Looking for the pressure that gives ZrHf2MoN4 (P4mm) the wanted lattice parameter a

Goal for ZrHf2MoN4 (P4mm): find the pressure at which its lattice parameter a reaches 3.166 Å, within 0.001 Å. We calculate this with PBE in Quantum ESPRESSO 7.5. The available settings are limited to 0, 2, 4 and 6 GPa, and the answer must be sought among these.

Run 1 at 0 GPa gives 3.188 Å.

The value so far is too high. Since pressure usually shortens the lattice parameters, the next run uses 4 GPa, which gives 3.173 Å.

From a straight line through the two latest results, the target should be near 5.9 GPa. At 6 GPa, the closest option, the result is 3.166 Å.

That is within the tolerance, so the search stops here after three runs.